## Search over biaxial strain in the (001) plane for a wanted volume per atom of ZnGeP2 (I-42d)

What biaxial strain in the (001) plane brings the volume per atom of ZnGeP2 (I-42d) to 19.543 Å³, within 0.020 Å³? This was settled by calculations with r2SCAN, using the unnamed plane-wave code. No runs can be made at settings other than -1.5, -1, -0.5 and 0 %.

First, a run at 0 % was made, giving 19.896 Å³. So far the value is too high. The next setting, −1 %, was picked on the side indicated by the fact that stretching a crystal usually gives it more volume, and it gave 19.671 Å³.

From a straight line through the last two runs, the target is expected at about −1.57 %. The closest available setting is −1.5 %, and it gave 19.556 Å³. The tolerance is met by this value, so the search was concluded.